To identify which of 9 point defects in crystals that contain ruthenium has a defect formation energy of 5.161 eV within 0.100 eV, we calculate the candidates one at a time with r2SCAN in the unnamed code. Earlier calculations provide the maximum shift of a host atom for every candidate, as the following table shows.

| candidate | crystal structure | defect | max. shift of a host atom (Å) |
|---|---|---|---|
| Al4RhRu3 | Im-3m | Ru vacancy, cell of 31 atoms | 0.04 |
| AlRu | CsCl type | Ru-on-Al antisite, cell of 32 atoms | 0.02 |
| RuTe2 | Pa-3 | Ru vacancy, cell of 23 atoms | 0.05 |
| TiAlRu2 | P4/mmm | Ru vacancy, cell of 31 atoms | 0.05 |
| Al2NiRu | P4/mmm | Al-on-Ru antisite, cell of 32 atoms | 0.11 |
| Ni3RuSi8 | Pm-3m | Si vacancy, cell of 23 atoms | 0.05 |
| RuWN2 | P3m1 | N interstitial, cell of 33 atoms | 0.53 |
| YAlRu3Si | P-6m2 | Ru-on-Al antisite, cell of 36 atoms | 0.05 |
| Al6CoRh2Ru3 | Cmmm | Al vacancy (14-fold site), cell of 35 atoms | 0.09 |

For point defects in crystals that contain ruthenium, earlier results link a larger maximum shift of a host atom to a higher defect formation energy in most cases, which directs the search. A first calculation for the Ru vacancy in TiAlRu2 gives 2.518 eV. This is too low, so we turn to a crystal with a larger maximum shift of a host atom: the N interstitial in RuWN2, with 0.53 Å, gives 5.135 eV. This crystal is the one sought, and the search ends.